We want to find the share of B replaced by Ga at which BP (zinc blende) has a heat capacity at 300 K of 20.2 J/(K·mol of atoms), give or take 0.3 J/(K·mol of atoms). To find it, we run PET-OMAD-S calculations in UPET. The available settings are limited to 0, 25, 50, 75 and 100 %.

Starting at 0 %, the result is 15.1 J/(K·mol of atoms). The first run already used a setting at one end of the range, and its result came out too low. That leaves only the settings on one side, so the next run uses 25 %, which gives 17.4 J/(K·mol of atoms). The last two runs, joined by a straight line, put the target at roughly 55 %. At 50 %, the closest setting to that, the result is 19.2 J/(K·mol of atoms). A linear estimate from the last two runs points to about 64 %. The nearest setting we can use is 75 %, and it gives 20.8 J/(K·mol of atoms). Neither 50 % nor 75 %, which are neighbours among the settings, gives a result within the tolerance, although the target of 20.2 J/(K·mol of atoms) lies between their results. The closest is 75 %, with 20.8 J/(K·mol of atoms). A straight line between the two points reaches the target at about 66 %.